Which of 13 crystals that contain silicon has a minimum direct gap of 5.9 eV within 0.2 eV? Candidates are calculated one after the other with HSE06 in VASP. The input structures were relaxed with PBEsol prior to this work. For all candidates the mean atomic mass is available in advance:

```
candidate	structure	mean atomic mass (u)
HfSi2C3	P6_3mc	45.1
CsAlSiO4	Pna2_1	36.0
SnSiO4	C222_1	35.1
ZnIn6SiN8	Pm	55.9
Si5Ge3	P3m1	44.8
SiPb6O8	P6_3mc	93.3
ZnGa6SiN8	Pm	39.0
Y2Si2O7	C2/m	31.5
SiSnC2	R3m	42.7
SiGe	P-3m1	50.4
SiGe	Pm	50.4
SiC	zinc blende	20.0
Si3Ge	Pmm2	39.2
```

Among crystals that contain silicon, a higher mean atomic mass has mostly been found together with a smaller minimum direct gap in earlier results. This trend is used to select candidates.

For Si5Ge3, the first candidate, the calculated minimum direct gap is 1.3 eV. The result falls short of the target. The next candidate has a lower mean atomic mass: SiC (20.0 u), which gives 5.8 eV. SiC meets the target with 5.8 eV, after two runs.